This search looks for the share of Ti replaced by Sc that gives Ti (hcp) a maximum zone-centre vibration frequency of 265 cm⁻¹ ± 1 cm⁻¹. The runs are made with r2SCAN in VASP 6.6.1. The available settings are limited to 0, 50, 87.5 and 100 %.

A first calculation at 100 % yields 237 cm⁻¹. At the extreme setting of the first run, the value is too low. This leaves settings on one side only. The search moves to 50 %. It gives 262 cm⁻¹. The last step went the right way, but not far enough. The next run goes further, to 0 %. It gives 265 cm⁻¹. The target is met at 0 %, with 265 cm⁻¹. That took three runs.